**Picking out a crystal of wanted elastic constant C13 from crystals of space group R3m that contain silicon**

Which of 12 crystals of space group R3m that contain silicon has an elastic constant C13 of 123.3 GPa, within 4.0 GPa? We calculate the elastic constant C13 one candidate at a time with PET-OMat-S in UPET.

Below, each candidate is listed with its formation energy from earlier calculations.

| candidate | formation energy (eV/atom) |
|---|---|
| Si2Ge2Sn | 0.098 |
| LiFe3Co3Si3Ge | -0.328 |
| Si4Ge7Sn3 | 0.086 |
| CoNiPdIrSi8 | -0.377 |
| Si6SnC | 0.261 |
| ZrSiC2 | 0.032 |
| VSiC2 | 0.068 |
| Si3Ge2Sn2C3 | 0.435 |
| V2NiPdSi2 | -0.037 |
| Si9C | 0.181 |
| Co2IrRuSi8 | -0.406 |
| Y2Pt2SiTe | -1.070 |

Among crystals of space group R3m that contain silicon, a higher formation energy has mostly gone with a lower elastic constant C13 in earlier results, and the search uses this as a guide. For Co2IrRuSi8, the first candidate, the result is 132.0 GPa. With the result too high, we turn to LiFe3Co3Si3Ge, which has a higher formation energy (-0.328 eV/atom). Result: 83.0 GPa. Too low. Moving to a lower formation energy, we try CoNiPdIrSi8 (-0.377 eV/atom) and get 125.3 GPa. This crystal is the one sought, so the search ends after three runs.